# Search over biaxial strain in the (001) plane for a prescribed mean nearest-neighbour distance of SiC (rock salt)

This search determines the biaxial strain in the (001) plane that brings the mean nearest-neighbour distance of SiC (rock salt) to 1.9785 Å, within 0.0020 Å. Calculations use PET-MAD-S 1.6 and are performed in UPET. Runs are available only at the following settings: 0, +1, +2 and +3 %.

The initial calculation at 0 % yields 2.0171 Å. Run 1 was made at an extreme setting, and its result was too high. The search therefore continues on one side only, with +2 %. Result: 1.9912 Å.

The last two results, joined by a straight line, put the target near +3.0 %. The run is made at +3 %, the closest available setting, and gives 1.9792 Å. This value lies within the tolerance around the target of 1.9785 Å, so the search stops here.